The task is to find the strain along [001] under uniaxial stress at which the mean nearest-neighbour distance of Al3InSb4 (Amm2) reaches 2.719 Å, within 0.001 Å. Calculations with PBE in VASP answer this. Calculations are available only at -1, 0, +1 and +2 %.

The first run is at 0 %. It gives 2.715 Å.

A result that is too low calls for a change of setting. The change is chosen because stretching a crystal usually moves its atoms apart. +1 % is taken next. It yields 2.719 Å. This value is close enough to the target. The search is complete.